At what pressure does the lattice parameter c of YTaO4 (P-4m2) come to 5.27 Å, within a tolerance of 0.01 Å? Calculations with PBEsol in SIESTA are used to find out. For this question the available runs cover 0, 2.5, 5, 7.5 and 10 GPa only.

The first run, at 0 GPa, gives 5.34 Å. The value so far is too high, and since pressure usually shortens the lattice parameters, the next setting to try is 5 GPa, which gives 5.27 Å. The value is close enough to the target of 5.27 Å, which ends the search after two runs.